Among 15 crystals that contain aluminium, we look for one with a band gap of 6.5 eV within 0.2 eV, calculating candidates one at a time with HSEsol in VASP 6.6.1. Structural relaxation was carried out beforehand with PBEsol.

Each candidate's mean atomic mass, already known, is listed in the table.

| candidate | structure | mean atomic mass (u) |
|---|---|---|
| Zn2Al3GaO8 | R-3m | 29 |
| Al2BiAs | R3m | 84 |
| AlGa3P3N | R3m | 43 |
| AlMo4S8 | F-43m | 51 |
| Al2CS | R3m | 25 |
| Al6SeC3S2 | P31m | 28 |
| AlSb | I-4m2 | 74 |
| Al4Sb3P | P-43m | 63 |
| Al2Cu3RhO6 | C2/m | 37 |
| ScAl4Ga2InO12 | Pm | 30 |
| AlAs | wurtzite | 51 |
| Al3GaAg4O8 | R-3m | 44 |
| Al2AsPO8 | I-4 | 24 |
| Al3Ga2In3P8 | Cm | 51 |
| AlGaCu2O4 | P-3m1 | 36 |

Among crystals that contain aluminium, a higher mean atomic mass has mostly gone with a smaller band gap in earlier results. The choice is guided by this.

First, AlGa3P3N is calculated, giving 0.8 eV. Being too low, the result calls for a lower mean atomic mass. Al2AsPO8, with 24 u, gives 6.6 eV. This is the crystal sought, and the search ends.